Which pressure gives Ca2N (R-3m) a lattice parameter c of 18.833 Å? A deviation of up to 0.050 Å is accepted. The lattice parameter c is calculated with MS2 in VASP. The choice of setting is limited to 0, 1.5, 3 and 4.5 GPa.

The first setting tried is 0 GPa. It yields 19.240 Å. The result is too high, and pressure usually shortens the lattice parameters. So 1.5 GPa is the next setting. It yields 18.834 Å. Close enough to the target of 18.833 Å. The search ends after two runs.